At which thickness of a hydrogen-capped film with (110) faces does SiC (zinc blende) reach a minimum direct gap of 2.015 eV, to within 0.040 eV? This is settled by PBE calculations run in GPAW. Only 6.2, 9.3, 12.4 and 15.5 Å are available as settings for the runs.

Run 1, at 15.5 Å, comes out at 1.696 eV. Undershoot on run one, taken at the limit of the settings. Moving inward to 9.3 Å, the value is 2.021 eV. That is within tolerance, so the search stops here.